For Si5C7 (Cm), the density of states near the Fermi level depends on the share of Si replaced by Ge. Runs with LDA in CP2K 2026.2 are used to find where it equals 0.094 states/eV per atom, within 0.004 states/eV per atom. A separate relaxation with r2SCAN supplied the crystal structures. Calculations can be run only at the settings 0, 40, 60, 80 and 100 %.

A first calculation at 100 % gives 0.174 states/eV per atom. With the first run at the edge of the range and its value too high, one side of the range is closed. The next run is at 60 %. Its value is 0.124 states/eV per atom. The last two runs define a straight line. It meets the target at roughly 36 %, so the next run is at 40 %. The value is 0.119 states/eV per atom. The target is still ahead. The next setting, 0 %, gives 0.093 states/eV per atom. With this result the target is met within the tolerance. In total the search took four runs.